## Matching a target minimum direct gap within crystals that contain gallium

The aim is to find, among 9 crystals that contain gallium, a crystal whose minimum direct gap is within 0.1 eV of 3.7 eV. Each candidate is calculated in turn with r2SCAN+rVV10 in VASP 6.6.1. Before the calculations, each structure was relaxed with HSE06. The table gives the known mean atomic mass of each candidate.

```
candidate   structure  mean atomic mass (u)
Ga2S3              Cc                 47.13
AlGaTeS2         Pmm2                 57.69
Sc3Al4GaN8         Cm                 26.54
Ga3AsN2        Cmc2_1                 52.02
AgGaS2          I-42d                 60.43
GaAgTe2         I-42d                108.20
Ga3PN2         Cmc2_1                 44.69
LaGaAu2O4        C2/m                 83.32
Ga3SbN2        Cmc2_1                 59.82
```

Among crystals that contain gallium, a higher mean atomic mass has mostly gone with a smaller minimum direct gap in earlier results. The choice is guided by this.

First, Ga3AsN2 is calculated, giving 1.7 eV. This is too low, so a crystal with a lower mean atomic mass follows: Sc3Al4GaN8 (26.54 u), which gives 3.7 eV. It is thus the crystal sought, identified after two runs.